The task is to find, among 8 crystals of two elements, one with a volume per atom of 15.7 Å³ within 0.3 Å³. Candidates are calculated one by one with SevenNet-0 in SevenNet. The mean atomic mass of each candidate is already known:

```
candidate         mean atomic mass (u)
Ga3Ag (P6_3/mmc)                  79.3
NiSi2 (fluorite)                  38.3
TaP (WC type)                    106.0
RhTe (NiAs type)                 115.3
V2O5 (I4/mmm)                     26.0
Sb2O5 (P2_1/c)                    46.2
La2P (I4/mmm)                    102.9
V3Cu2 (I4/mmm)                    56.0
```

For crystals of two elements, earlier results link a higher mean atomic mass to a larger volume per atom in most cases. The choice of the next candidate follows this trend.

1. First comes La2P. Its volume per atom is 27.6 Å³.
2. Too high, so the search moves to a lower mean atomic mass. The choice is V2O5, with 26.0 u, which gives 16.0 Å³.

Its result meets the target of 15.7 Å³ within the tolerance, and the search among the crystals ends.